Here the pressure is varied until the calculated minimum direct gap of Pb2TeSe (R-3m) lies within 0.01 eV of 0.30 eV. All runs use WC in ABINIT. The geometries entering the workflow had already been relaxed using PBEsol, not the method of the property calculations. Calculations are limited to a fixed set of settings, namely 0, 0.5, 1 and 2 GPa.

At 0 GPa, the starting point, the result is 0.39 eV. With the starting setting at the edge of what is available and its result above the target, the search can only proceed in one direction. It moves to 0.5 GPa, where the calculation returns 0.36 eV. The last step moved the value in the right direction but not far enough, so the next run goes further, to 1 GPa, and gives 0.33 eV. The value approached the target but did not reach it, so the next run is made further along, at 2 GPa, giving 0.28 eV. Because the results for the neighbouring settings 1 GPa and 2 GPa bracket the target of 0.30 eV without either lying within the tolerance, no setting is selected. The nearer one is 2 GPa, which gives 0.28 eV. A straight line through both results meets the target at approximately 1.60 GPa.

The following table gathers the runs from the preceding steps, kept in the order in which they were made.

| pressure (GPa) | minimum direct gap (eV) |
|---|---|
| 0 | 0.39 |
| 0.5 | 0.36 |
| 1 | 0.33 |
| 2 | 0.28 |